### Target film height of PbBr2 (single layer): scan over share of Pb replaced by Cd

The aim was to find the share of Pb replaced by Cd at which the film height of PbBr2 (single layer) reached 3.227 Å, within 0.010 Å. This was answered with r2SCAN calculations in the unnamed plane-wave code. No runs were possible between or beyond the listed settings, which were 0, 33.3, 66.7 and 100 %.

The run at 100 % came first and gave 3.124 Å. With the first run already at the end of the available settings and its result too low, only one side was left to search. The run at 33.3 % followed and gave 3.231 Å. The value lay within the tolerance, which ended the search.